At which pressure does the electronic permittivity of HfO2 (P4_2/nmc) reach 5.074, within 0.004? This is answered with PBE calculations in VASP. The accessible settings are limited to 0, 5, 10, 15 and 20 GPa, and no intermediate values can be run.

Starting at 0 GPa, the result is 5.024. With the first run at the end of the available range and its result too low, all remaining candidates lie on one side. 5 GPa is tried next and gives 5.050. A straight line through the last two runs reaches the target at about 9.6 GPa. The nearest available setting is 10 GPa, which gives 5.072. This is within the tolerance of the target, and the search ends.

All runs described above are listed below in the order in which they were made.

| pressure (GPa) | electronic relative permittivity |
|---|---|
| 0 | 5.024 |
| 5 | 5.050 |
| 10 | 5.072 |